Calculations with r2SCAN in the unnamed plane-wave code were used to find the biaxial strain in the (110) plane at which the mean nearest-neighbour distance of TiCu (P4/nmm) is 2.523 Å, within 0.004 Å. Only -3.6, -2.4, -1.2 and 0 % can be run, and nothing in between.

A first run at 0 % yields 2.580 Å. The last value is too high, and stretching a crystal usually moves its atoms apart. The next setting is therefore -2.4 %, with a result of 2.520 Å. The target was 2.523 Å, and this result is within the tolerance, which ends the search. The exact value 2.523 Å lies at about -2.28 %, by interpolation between runs.